We want a crystal with a density of 4.42 g/cm³, to within 0.20 g/cm³, from a list of 13 crystals of space group Pnma that contain phosphorus. The calculations, with PBEsol in VASP 6.6.1, go one candidate at a time.

To guide the choice, the table below gives the mean atomic mass of each candidate, which is known in advance.

```
candidate  mean atomic mass (u)
MoP                          63
FePO4                        25
ZrRuP                        74
FeP                          43
CrP                          41
NbMnP                        60
K2PO3F                       25
Li3PO4                       14
MnCoP                        48
LiVPO5                       21
MgCuP                        40
ZrP2                         51
LiMgPO4                      18
```

Earlier results for crystals of space group Pnma that contain phosphorus show that those with a higher mean atomic mass mostly have a higher density as well. This trend guides the choice among the candidates. We start with K2PO3F. Its density is 2.58 g/cm³. This is too low, so the next candidate should have a higher mean atomic mass: CrP, with 41 u. It gives 5.87 g/cm³. A straight line through the last two results puts the target at a mean atomic mass of about 34 u. Of the candidates left, MgCuP comes nearest (40 u), and it gives 4.55 g/cm³. The target of 4.42 g/cm³ has now been reached closely enough, and this crystal ends the search after three runs.